This page tracks a search: what number of layers brings the ionisation energy of HfSe2 (P6_3/mmc) to 6.09 eV, to within 0.03 eV? The calculations use PBE+D3(BJ) in GPAW 26.7.0. We can run the calculations only at 1, 2, 3 and 4 layers.

The first run, at 3 layers, gives 5.89 eV. The result falls short, and a single run does not tell us which way to move. A run at 2 layers gives 6.08 eV. With this result inside the tolerance, the search is complete.